Among 11 crystals of space group Immm that contain palladium, a crystal with a lattice parameter a of 2.818 Å, within 0.009 Å, was sought. Candidates were calculated one after another with EAM in LAMMPS 22 Jul 2025.

Each candidate was listed with its mean atomic mass, which was known beforehand.

| candidate | mean atomic mass (u) |
|---|---|
| Ni5Pd2 | 72.3 |
| PdPt2 | 165.5 |
| Ag2Pd | 107.4 |
| Ni4Pd | 68.2 |
| Ni2Pd | 74.6 |
| AuPd2 | 136.6 |
| Co4Pd | 68.4 |
| Co2Pd | 74.8 |
| Au2Pd3 | 142.6 |
| Pd2Pt | 136.0 |
| Pd3Pt2 | 141.9 |

The choice of candidates followed earlier results for crystals of space group Immm that contain palladium, in which a higher mean atomic mass mostly came with a larger lattice parameter a.

The first candidate was Co2Pd, with a lattice parameter a of 2.633 Å. Since the value was below the target, the search moved to a higher mean atomic mass with Au2Pd3, at 142.6 u, which gave 2.810 Å. This was the crystal that had been looked for, and the search ended.